Which of 13 crystals of three elements has a Young's modulus of 94.30 GPa, to within 10.00 GPa, is determined by calculating one candidate after another with rigid-ion Morse in LAMMPS 22 Jul 2025.

For each candidate, the volume per atom has been obtained in earlier calculations. These values are collected in the table below.

| candidate | structure | volume per atom (Å³) |
|---|---|---|
| Mg5Zn2O7 | R-3m | 9.4 |
| SiSn3O8 | P2/m | 11.0 |
| GeSnO4 | Pmmm | 10.7 |
| ZrZnO3 | C2/m | 13.3 |
| SiGeO4 | Pmmm | 8.9 |
| GeSnO4 | Cmmm | 10.6 |
| Ca2MgO3 | P-3m1 | 12.2 |
| Sr3MgO4 | Pm-3m | 15.6 |
| Si3GeO8 | Cmmm | 8.6 |
| SiGeO4 | P2_1/c | 8.9 |
| CaZrO3 | Cm | 13.4 |
| BaCaO2 | P-6m2 | 16.9 |
| SnSiO4 | F-43m | 22.5 |

In earlier results for crystals of three elements, the volume per atom and the Young's modulus mostly change in opposite directions. This relation, limited to crystals of three elements, served as a guide in the search. Starting with GeSnO4 (Cmmm), a value of 346.20 GPa is obtained. With the result above the target, BaCaO2 is selected next for its larger volume per atom of 16.9 Å³. This yields 91.62 GPa. This crystal is thus the one sought, and no further candidates were calculated. In total, two runs were made.